### A target minimum direct gap among crystals that contain zinc

Which of 16 crystals that contain zinc has a minimum direct gap of 3.093 eV, within 0.200 eV? We calculate the minimum direct gap for one candidate at a time with PBE+D3 in CP2K. Earlier calculations give the volume per atom of each candidate, as listed below.

```
candidate          structure  volume per atom (Å³)
ZnF2                fluorite                10.808
Zn2Cd2SeS3                Pm                23.199
ZnSe                  P6_3mc                22.889
Mg3ZnO4                Pm-3m                 9.730
Zn4SiSnO8              F-43m                11.020
ZnS                   P6_3mc                19.614
MgZn3Te4                  Cm                30.029
ZnTe                  P6_222                25.968
Zn5SnS6                 P3m1                21.302
ZnCdTe2                  R3m                31.832
ZnSn3O4                 Pmm2                17.908
KZnF3       cubic perovskite                14.095
MgZnF4                  Cmmm                11.805
MgZnCl4                 Cmmm                21.847
Zn2TeS                   R3m                24.061
Zn5HgS6                 P3m1                20.549
```

The choice is guided by earlier results for crystals that contain zinc: those whose volume per atom is larger mostly have a minimum direct gap that is smaller.

First up is Zn2TeS, which gives 0.288 eV.

With the result below the target, we try Zn4SiSnO8, whose volume per atom of 11.020 Å³ is smaller. Its result is 1.272 eV.

The last result is too low, which points to a crystal with a smaller volume per atom. For Mg3ZnO4, with 9.730 Å³, we get 3.198 eV.

With 3.198 eV, Mg3ZnO4 reaches the target of 3.093 eV, after three runs.